We search 9 films that contain magnesium for one with an ionisation energy of 3.792 eV, within 0.090 eV, and calculate each candidate in turn with PBE in VASP. Earlier calculations give the mean nearest-neighbour distance for every candidate, as the following table shows.

```
candidate           crystal structure                    film  mean nearest-neighbour distance (Å)
SrMg2N2(11-20)                  P-3m1                   5.5 Å                                2.203
MgO(10-10)                   P6_3/mmc                  18.3 Å                                2.016
MgSnTeC(11-20)                    R3m                   3.9 Å                                2.249
MgZnO2(010)                        Cm                   8.3 Å                                1.941
MgTa2O6(001)                 P4_2/mnm                  18.5 Å                                1.951
Mg2PCl(11-20)                    P3m1                   5.9 Å                                2.481
Mg2Sn2BiAs3(11-20)                  –  9 Å, Bi at the surface                                2.627
CaMg2Bi2(0001)                  P-3m1                  22.8 Å                                2.998
MgTi2O5(001)                     Cmcm                   5.1 Å                                1.825
```

Earlier results for films that contain magnesium suggest a rule of thumb. If the mean nearest-neighbour distance is larger, the ionisation energy is mostly lower, and this steers the search.

We start with MgO(10-10), which gives 5.226 eV.

We need a lower result, so we take Mg2PCl(11-20), with a larger mean nearest-neighbour distance of 2.481 Å. The calculation gives 4.932 eV.

The result is too high. Next comes CaMg2Bi2(0001), whose mean nearest-neighbour distance is larger at 2.998 Å, and it yields 3.749 eV.

We reach the target with CaMg2Bi2(0001) at 3.749 eV, after three runs in all.